The question here is at which isotropic strain the energy above the undeformed crystal of MoS2 (P6_3/mmc) reaches 26 meV/atom, within 2 meV/atom. I answer it with calculations using PBEsol in the unnamed plane-wave code. Runs are possible only at the following settings: -3, -2.4, -1.8, -1.2 and -0.6 %.

First run: at -1.8 %, the value is 14 meV/atom.

So far the result is too low. It is known that the energy rises as the crystal is deformed further. That points to -3 % as the next setting, and it gives 41 meV/atom.

The target lies between the results at -3 % and -1.8 %, so the next run is at -2.4 %, between them. It gives 25 meV/atom.

That is close enough to the target of 26 meV/atom, and the search stops after three runs.

The table below lists all runs described above, in the order in which they were made.

| strain (%) | energy above the undeformed crystal (meV/atom) |
|---|---|
| -1.8 | 14 |
| -3 | 41 |
| -2.4 | 25 |